We search 14 films with (001) faces that contain oxygen for an electron affinity of 5.1 eV, allowing a tolerance of 0.1 eV. Each candidate is treated individually with GPAW at the PBE0@PBE level. All calculations were performed on structures previously relaxed at the PBE level. For each candidate, the band gap has been determined in earlier calculations. These values are collected below.

| candidate | crystal structure | film | band gap (eV) |
|---|---|---|---|
| LaNbO4(001) | I4_1/a | 8.8 Å | 6.668 |
| NaLuO2(001) | I4_1/amd | 5.0 Å | 5.087 |
| SrMoO4(001) | I4_1/a | 6.1 Å | 6.392 |
| KIO4(001) | I4_1/a | 6.5 Å | 5.492 |
| ZrGeO4(001) | I4_1/a | 10.7 Å | 6.331 |
| Li2CO3(001) | C2/c | 11.5 Å | 7.522 |
| MgHf2O5(001) | Cmcm | 15.7 Å | 5.934 |
| HfGeO4(001) | I4_1/a | 10.6 Å | 6.139 |
| SiO2(001) | P4_12_12 | 7.1 Å | 6.217 |
| ZrSnO4(001) | I4_1/amd | 3.4 Å | 2.326 |
| YNbO4(001) | P2/c | 10.6 Å | 6.200 |
| ZnP2O6(001) | C2/c | 7.1 Å | 4.629 |
| AlPO4(001) | P2_1 | 4.5 Å | 8.155 |
| Ge3SO5(001) | – | 11 Å, S at the surface | 3.543 |

Within films with (001) faces that contain oxygen, a larger band gap has mostly been found together with a smaller electron affinity in previous results, and this observation informs which candidate is examined next.

1. For the first candidate, KIO4(001), the calculation yields 4.0 eV.
2. With the result too low, ZnP2O6(001) is selected for its smaller band gap (4.629 eV). Its calculated value is 4.0 eV.
3. The result being too low, the search proceeds to Ge3SO5(001), whose band gap of 3.543 eV is smaller. It returns 4.6 eV.
4. A linear estimate places the target at a band gap of about 2.638 eV. Among the candidates still available, ZrSnO4(001) (2.326 eV) lies nearest and returns 5.1 eV.

This crystal is therefore the one sought, and the search ends after four runs.